Goal for ZrHfO4 (Pc): find the strain along [010] under uniaxial stress at which its uniaxial stress reaches -3.094 GPa, within 0.600 GPa. We calculate this with MACE-MPA-0 in MACE 0.3.16. The available settings are limited to -2, -1, +1 and +2 %, and the answer must be sought among these.

Run 1 at +2 % gives 6.593 GPa.

The value so far is too high. Since more stretching needs more tensile stress, the next run uses +1 %, which gives 3.320 GPa.

The linear estimate says about -1.0 %. We ran the nearest available setting, -1 %, and got -3.007 GPa.

That is within the tolerance, so the search stops here after three runs.

To keep track, the runs just described are listed here in the order they were made.

| strain (%) | uniaxial stress (GPa) |
|---|---|
| 2 | 6.593 |
| 1 | 3.320 |
| -1 | -3.007 |